**Searching among crystals that contain tantalum for a given maximum zone-centre phonon frequency without LO shift**

The task is to find, among 17 crystals that contain tantalum, a crystal whose maximum zone-centre phonon frequency without LO shift is 701.8 cm⁻¹, with a tolerance of 8.0 cm⁻¹. Each candidate is calculated in turn using PBE+D3(BJ) in VASP.

Earlier calculations give the mean nearest-neighbour distance for every candidate, as set out in the following table.

```
candidate   structure  mean nearest-neighbour distance (Å)
TaSnSe4         P-3m1                                 2.66
HfTaSe3S         P3m1                                 2.59
TaSbBr8          P2/m                                 2.56
HfTaSe4          P2/m                                 2.61
TaInCl8            P2                                 2.34
TaSeS           P-6m2                                 2.53
TaSe2            R-3m                                 2.60
TaInAs2Cl2         Pm                                 2.55
TaF5             I4/m                                 1.91
TaPbPCl          P3m1                                 2.54
TaAsCl8            P2                                 2.31
TaMoS4          P-6m2                                 2.43
TaSnS4          P-6m2                                 2.54
TaAlTe4          P2/m                                 2.76
TaBiBr8          P2/m                                 2.59
TaTe2            R-3m                                 2.79
TaWS4           P-6m2                                 2.44
```

The choice is guided by earlier results for crystals that contain tantalum, in which those with a larger mean nearest-neighbour distance mostly have a lower maximum zone-centre phonon frequency without LO shift.

Starting with TaSnSe4, we obtain a maximum zone-centre phonon frequency without LO shift of 269.6 cm⁻¹. The result is below the target. We therefore move to a smaller mean nearest-neighbour distance and take TaF5 (1.91 Å), which gives 696.7 cm⁻¹. Since this agrees with 701.8 cm⁻¹, the crystal sought has been found, after two runs.